Using UPET with PET-OMAD-S, we search for the share of Y replaced by Mg at which YB2 (P6/mmm) reaches a longitudinal speed of sound of 9.00 km/s, within 0.20 km/s. Calculations are available only at the following settings: 0, 33.3, 66.7 and 100 %.

The first run, at 33.3 %, gives 8.57 km/s.
This is too low, and a single run does not show which way to go. So a second run is made at 0 %. It gives 8.11 km/s.
Taking the last two runs and joining them with a straight line, we expect the target at roughly 64 %. The closest available setting, 66.7 %, gives 9.48 km/s.
The results for 33.3 % and 66.7 % enclose the target of 9.00 km/s. These two settings are neighbours, so there is nothing in between to try, and neither result lies within the tolerance. The closest result is the one for 33.3 %, namely 8.57 km/s. On a straight line between the two, the target corresponds to roughly 49 %.